A target band gap sought across films that contain zinc

The question considered is which of 11 films that contain zinc reaches a band gap of 0.851 eV, with a tolerance of 0.100 eV. The band gap is computed candidate by candidate, with PBEsol in the unnamed code. For reference, the mean nearest-neighbour distances of the candidates, taken from earlier calculations, are as follows.

| candidate | crystal structure | film | mean nearest-neighbour distance (Å) |
|---|---|---|---|
| ZnGaCuIr(100) | I-4m2 | 7.6 Å | 2.5186 |
| Zn2Cd2TeS3(11-20) | P3m1 | 4.0 Å | 2.3365 |
| Zn5Te4Se(11-20) | R3m | 6.4 Å | 2.5280 |
| ZnO(100) | P4_2/mnm | 11.0 Å | 1.8993 |
| Zn2Cd2SeS3(11-20) | R3m | 8.0 Å | 2.3639 |
| Zn5Te2Se2S(11-20) | R3m | 4.1 Å | 2.3883 |
| ZnHg3Te2Se2(010) | Cm | 6.6 Å | 2.5656 |
| MgZn4Se4S(11-20) | R3m | 6.0 Å | 2.3712 |
| Zn2Al7(10-10) | P-31m | 4.2 Å | 2.7784 |
| Zn4Se3S(11-20) | R3m | 3.9 Å | 2.3184 |
| ZnInAsTe(11-20) | R3m | 10.7 Å | 2.5167 |

Among films that contain zinc, a larger mean nearest-neighbour distance has mostly gone with a smaller band gap in earlier results, and the search uses this as a guide. The first candidate is ZnO(100), with a band gap of 0.971 eV. As the result exceeds the target, the next candidate should have a larger mean nearest-neighbour distance. Zn4Se3S(11-20), with 2.3184 Å, yields 2.538 eV. The result for Zn4Se3S(11-20) moved away from the target, contrary to the rule of thumb. The mean nearest-neighbour distance therefore does not determine the outcome alone. To bring the result down, a crystal with a larger mean nearest-neighbour distance is chosen, namely Zn2Al7(10-10) at 2.7784 Å, and it yields 0.000 eV. A straight line through the last two results puts the target at a mean nearest-neighbour distance of about 2.6242 Å. Of the remaining candidates, ZnHg3Te2Se2(010) comes nearest (2.5656 Å) and gives 0.884 eV. The result is close enough to 0.851 eV, so this is the crystal that was looked for. The search took four runs.